The task is to locate the biaxial strain in the (11-20) plane at which ZrWC (P3m1) reaches a Fermi velocity of 2.17 ×10⁵ m/s, with a tolerance of 0.01 ×10⁵ m/s. Calculations were done with MS2 in VASP. Structures used here had been relaxed beforehand with r2SCAN. Runs are available only at -2.25, -1.5, -0.75 and 0 %.

Starting at -2.25 % yields 2.34 ×10⁵ m/s. Too high at the extreme setting means every candidate left lies on one side of it. The next run uses -0.75 % and returns 2.16 ×10⁵ m/s. This lies within tolerance of the target of 2.17 ×10⁵ m/s, and the search ends after two runs. An exact value of 2.17 ×10⁵ m/s would correspond to roughly -0.833 %, interpolated between runs.